Screening crystals that contain oxygen for a target mean nearest-neighbour distance

Which of 11 crystals that contain oxygen has a mean nearest-neighbour distance of 1.776 Å, within 0.030 Å? To answer this, the mean nearest-neighbour distance of one candidate after another is calculated with PBE+D3 in Quantum ESPRESSO 7.5.

The following table lists the candidates together with their known mean atomic mass.

\begin{tabular}{lrr}
\hline
candidate & structure & mean atomic mass (u) \\
\hline
SiO2 & rutile & 20.03 \\
NaZnCO3F & P-6m2 & 23.91 \\
SnO2 & rutile & 50.24 \\
MgIn2O4 & spinel & 45.42 \\
Mg3ZnO4 & P4/mmm & 25.29 \\
GeO2 & rutile & 34.88 \\
GeO2 & fluorite & 34.88 \\
La2O3 & P-3m1 & 65.16 \\
ZnCO3 & R-3c & 25.08 \\
CdO & rock salt & 64.20 \\
Mg2SnO4 & spinel & 33.05 \\
\hline
\end{tabular}

Earlier results for crystals that contain oxygen show that those with a higher mean atomic mass mostly have a larger mean nearest-neighbour distance. This trend guides the choice of the next candidate.

The first calculation, for Mg2SnO4, yields a mean nearest-neighbour distance of 2.018 Å. The result lies above the target, so the next choice is SiO2, with a lower mean atomic mass of 20.03 u. This gives 1.769 Å. This crystal is therefore the one that was looked for, and the search ends here.